**Transverse strain of ZnS (R3m) as a function of strain along [0001] under uniaxial stress**

For ZnS (R3m), the transverse strain should be 0.12 %, within 0.02 %. Which strain along [0001] under uniaxial stress gives this? PET-MAD-S 1.6 calculations in UPET are used to find out. Runs are possible only at -1, -0.5, +0.5 and +1 %.

Start at +1 %. The result is -0.24 %.

The current value is too low. Physics tells us that a crystal that is stretched in one direction usually shrinks across it. This points to -0.5 %, which gives 0.12 %.

That is close enough. The search took two runs.